On the thickness of a film with (001) faces required for a given mean nearest-neighbour distance of In2B (Pnnm)

This section seeks the thickness of a film with (001) faces that brings the mean nearest-neighbour distance of In2B (Pnnm) to 2.320 Å within 0.006 Å, using a series of PBE calculations in Quantum ESPRESSO. The set of settings at which calculations were possible is limited to 3.8, 5.7, 7.6 and 9.5 Å.

The starting point is 5.7 Å, for which the calculation returns 2.301 Å.

The value lies below the target. To establish the direction in which to proceed, a second run is made at 7.6 Å, with the result 2.302 Å.

Although the previous step brought the value closer to the target, it did not go far enough. The next run is made further on, at 9.5 Å, and yields 2.323 Å.

Since this agrees with the target of 2.320 Å to within the tolerance, the search concludes after three runs.